The question was which of 11 crystals of space group P31m has a bulk modulus of 37.0 GPa, within 7.0 GPa. The bulk modulus had to be calculated with PET-OMAD-S in UPET 0.3.1 for one candidate at a time. The following table gives the mean nearest-neighbour distance of the candidates, taken from earlier calculations.

| candidate | mean nearest-neighbour distance (Å) |
|---|---|
| TiTaN | 2.0969 |
| Cd3Hg3Te2SeS3 | 2.5882 |
| Zn6Te2SeS3 | 2.3863 |
| ZrHf3Ti2C3N3 | 2.1931 |
| GaIn5P6 | 2.4663 |
| AlGa2Ag3S6 | 2.4034 |
| Al6AsN5 | 1.9411 |
| Cd5HgTe6 | 2.8125 |
| Al6P5N | 2.1734 |
| MgZn3Cd2Se3S3 | 2.4325 |
| Sr3Al6InCd2Sb3 | 2.8088 |

Earlier results for crystals of space group P31m show that those with a larger mean nearest-neighbour distance mostly have a lower bulk modulus. I used this to guide the choice of candidates. Starting with GaIn5P6, I obtained a bulk modulus of 66.1 GPa. As the value was too high, I moved to Cd3Hg3Te2SeS3, whose mean nearest-neighbour distance of 2.5882 Å is larger. It gave 48.9 GPa. To bring the value down, the next crystal needed a larger mean nearest-neighbour distance. I took Sr3Al6InCd2Sb3, with 2.8088 Å, and the result was 41.2 GPa. That result identifies the crystal I was looking for, and no further candidates were examined.